**The substitution energy across lead-doped crystals and the crystal closest to a target**

The task: find, among 12 lead-doped crystals, a crystal whose substitution energy is 1.6 eV within 0.3 eV. We run PBE in the unnamed plane-wave code, one candidate at a time. The table shows the distance to the site's neighbours of every candidate, taken from earlier calculations.

| candidate | crystal structure | defect | mean distance to neighbours (Å) |
|---|---|---|---|
| TiTaAl8 | P2/m | Pb-doped, cell of 40 atoms | 3.017 |
| NaMnO2 | P2/c | Pb-doped, cell of 32 atoms | 2.502 |
| BaSrTi2O6 | P4mm | Pb-doped, cell of 40 atoms | 2.847 |
| Ti2Br3Cl3 | – | Pb-doped, sheet, cell of 32 atoms | 2.923 |
| LiCoO2 | R-3m | Pb-doped, +2% biaxial strain in the (0001) plane, cell of 52 atoms | 2.181 |
| Zr7HfN8 | C2/m | Pb-doped, cell of 32 atoms | 2.488 |
| GaInSbAs | Pmm2 | Pb-doped, cell of 32 atoms | 2.900 |
| GaN | zinc blende | Pb-doped, cell of 54 atoms | 2.212 |
| Tl | hcp | Pb-doped, −1% biaxial strain in the (0001) plane, cell of 36 atoms | 3.531 |
| AlGaO3 | R3c | Pb-doped, cell of 40 atoms | 2.265 |
| Al2In3N5 | R3m | Pb-doped, cell of 40 atoms | 2.248 |
| Li5Al4 | C2/m | Pb-doped, cell of 72 atoms | 3.021 |

For lead-doped crystals, earlier results point to a pattern: when the distance to the site's neighbours is larger, the substitution energy is mostly lower. We choose candidates with that in mind.

The first candidate is Pb-doped Al2In3N5, and its substitution energy comes out as 2.1 eV. Above the target, so a larger distance to the site's neighbours is next: Pb-doped AlGaO3 with 2.265 Å. Result: 7.9 eV. That run for Pb-doped AlGaO3 moved away from the target. Distance to the site's neighbours does not settle it by itself, and we carry on. Since that is too high, we choose Pb-doped Tl, with a larger distance to the site's neighbours of 3.531 Å, and obtain 0.0 eV. The result falls short, so we pick Pb-doped Li5Al4, whose distance to the site's neighbours is smaller at 3.021 Å. We get 0.1 eV. Too low. We move to a smaller distance to the site's neighbours and take Pb-doped BaSrTi2O6, with 2.847 Å, which gives 4.2 eV. The linear estimate from the last two results is a distance to the site's neighbours of about 2.957 Å. Of those left, Pb-doped Ti2Br3Cl3 is nearest at 2.923 Å: 1.5 eV. The search stops with this crystal, since it is the one we were looking for.